Task: find the strain along [1-100] under uniaxial stress at which the density of TiCoSi (P-62m) reaches 5.776 g/cm³, within 0.005 g/cm³. Calculations use PET-OMat-S in UPET. The search is confined to -2, -1, 0, +1 and +2 %, since runs are possible at these settings only.

A first run at +1 % gives a value of 5.733 g/cm³. The result so far is too low, and stretching a crystal usually lowers its density. On that basis the search continues with 0 %, which returns 5.756 g/cm³. The last two runs, joined by a straight line, point to roughly -0.9 %. Run at -1 %: 5.779 g/cm³. This is within tolerance of the target, and the search ends.